Runs with PBEsol in the unnamed code determine at which biaxial strain in the (10-10) plane the maximum zone-centre phonon frequency without LO shift of ZnS (P6_3mc) comes to 341.9 cm⁻¹, within 1.0 cm⁻¹. Calculations can be run at -3.6, -2.4, -1.2 and 0 % only.

At 0 % the result is 338.7 cm⁻¹. Because the first run, at the end of the range, already came out too low, the search moves to the remaining side and continues with −1.2 %: 344.9 cm⁻¹. No setting meets the tolerance. The target of 341.9 cm⁻¹ lies between the results for the neighbouring settings −1.2 % and 0 %, but neither is close enough. The closer is −1.2 %, with 344.9 cm⁻¹. A straight line between the two reaches the target at about −0.6 %.